Using PBE in VASP, we go through 11 films with (11-20) faces one by one, looking for a net spin moment per atom of 2.2 μB within 0.1 μB. The crystal structures used here had been relaxed beforehand with PBEsol.

We already have the density of states near the Fermi level for all candidates from earlier calculations. Here they are:

| candidate | crystal structure | film | DOS within 0.2 eV of the Fermi level (states/eV per atom) |
|---|---|---|---|
| Co2NiCu3(11-20) | – | 7 Å, Ni at the surface | 1.0 |
| Co3Ge2(11-20) | P-6m2 | 5.8 Å | 1.0 |
| MnPtSb2(11-20) | – | 8 Å, Pt at the surface | 0.6 |
| CdCoTe2(11-20) | R3m | 6.4 Å | 1.0 |
| CoCu(11-20) | – | 7 Å, Co at the surface | 1.1 |
| TiMnSb2(11-20) | – | 8 Å, Ti at the surface | 0.8 |
| FeNi(11-20) | R-3m | 7.4 Å | 1.0 |
| Co2Cu3Ru(11-20) | – | 7 Å, Ru at the surface | 1.0 |
| TaVN2(11-20) | P-6m2 | 8.5 Å | 0.4 |
| FeCo(11-20) | R-3m | 7.5 Å | 1.2 |
| AlCo2Cu3(11-20) | – | 7 Å, Al at the surface | 0.8 |

Among films with (11-20) faces, a higher density of states near the Fermi level has mostly gone with a larger net spin moment per atom in earlier results. We use that to guide the choice. The search begins with Co2Cu3Ru(11-20). Its net spin moment per atom is 0.8 μB. Too low a value calls for a higher density of states near the Fermi level. The candidate FeCo(11-20), with 1.2 states/eV per atom, is calculated next and gives 2.2 μB. So this is the one, and no further candidates need checking.